Required share of Te replaced by Se for a given mean nearest-neighbour distance of GeTe (R3m)

Goal: find the share of Te replaced by Se that brings the mean nearest-neighbour distance of GeTe (R3m) to 2.707 Å within 0.002 Å, using PBEsol calculations in CP2K 2026.2. My runs are limited to 0, 25, 50, 75 and 100 %.

The first run, at 100 %, gives 2.697 Å. I began at one end of the available settings. The value was too low, so the only settings left to try were on one side, and I continued with 75 %. It gave 2.707 Å. The result is within tolerance of the target, so no further runs are needed. Total: two runs.